The strain normal to the plane of Zn5NiO6 (P3m1) should come to 1.907 %, within 0.200 %. Calculations in LAMMPS with rigid-ion Morse show at which biaxial strain in the (0001) plane this happens. Runs are possible only at -2, -1, +1 and +2 %.

The first try uses −1 % and yields 1.341 %. Because a crystal that is stretched in a plane usually gets thinner across it, a value that is too low calls for a step toward −2 %. That run yields 2.553 %. No setting reaches 1.907 % within the tolerance. −2 % and −1 % are neighbours, and their results bracket the target, but neither lies within the tolerance. The closest is −1 %, with 1.341 %. A straight line between the two results reaches 1.907 % at about −1.5 %.